**Search over biaxial strain in the (100) plane for a target volume per atom of MoO3 (Cmcm)**

The volume per atom of MoO3 (Cmcm) was to be brought to 11.53 Å³, within 0.04 Å³, by choice of the biaxial strain in the (100) plane. The runs used LDA in SIESTA. No runs were possible between or beyond the listed settings, which were -1.6, -0.8, 0, +0.8 and +1.6 %.

The first run, at 0 %, gave 11.89 Å³. The result up to this point was too high, and stretching a crystal usually gives it more volume. The search therefore went on with -1.6 %, which gave 11.54 Å³. The result fell within the tolerance, and no further runs were needed.